## Which strain along a shortest lattice vector under uniaxial stress gives AlFeP2S6 (single layer) the wanted ionisation energy

The target is an ionisation energy of 4.49 eV for AlFeP2S6 (single layer), with a tolerance of 0.01 eV. The setting varied is strain along a shortest lattice vector under uniaxial stress. Each run is a PBEsol calculation in GPAW 26.7.0. No setting other than -2.4, -1.2, 0, +1.2 and +2.4 % is open for a run.

The first calculation is done at 0 %. It gives 4.44 eV. This falls short of the target. To learn which way the value moves, the next run is at +1.2 %. The result is 4.46 eV.

By a straight line through the last two results, the target lies at about +3.0 %. +2.4 % is the nearest setting that can be used. It gives 4.49 eV. The search ends here, after three runs. The result is within the tolerance.